Using MACE-MPA-0+D3(BJ) in MACE, calculate the formation energy of 12 crystals that contain zinc one by one until one comes to −0.841 eV/atom within 0.050 eV/atom.

Earlier calculations already give the mean nearest-neighbour distance of every candidate. Listed below.

```
candidate     structure  mean nearest-neighbour distance (Å)
Zn3CdSn2O6         Pmm2                               2.0247
MgZnGa4O8         F-43m                               1.9885
Zn2PCl             P3m1                               2.3413
Zn3Sn5O8           P4mm                               2.1445
Zn3Be2Se2S3         R3m                               2.2631
ZnSe                R3m                               2.4576
ZnSnO3             P2/c                               2.0171
Zn3CdS4           P-43m                               2.3642
ZnSnSe2             R3m                               2.5500
Mg2ZnS3           P-3m1                               2.5426
ZnPbO3             C2/m                               2.0401
Zn2Be3Cd2Se7        R3m                               2.3320
```

Within crystals that contain zinc, earlier results suggest that a larger mean nearest-neighbour distance mostly means a higher formation energy. Candidates picked with that in mind. Started with ZnSe. Its formation energy comes out at −0.688 eV/atom. Result above target. Next candidate Zn2PCl, whose mean nearest-neighbour distance of 2.3413 Å is smaller. It gives −0.466 eV/atom. Zn2PCl breaks the rule of thumb, moving away from the target. So the mean nearest-neighbour distance does not settle the matter by itself. Carrying on. Since the last result is too high, tried Zn3Be2Se2S3 (a smaller mean nearest-neighbour distance, 2.2631 Å) and got −0.807 eV/atom. This crystal meets the target of −0.841 eV/atom. Search ended after three runs.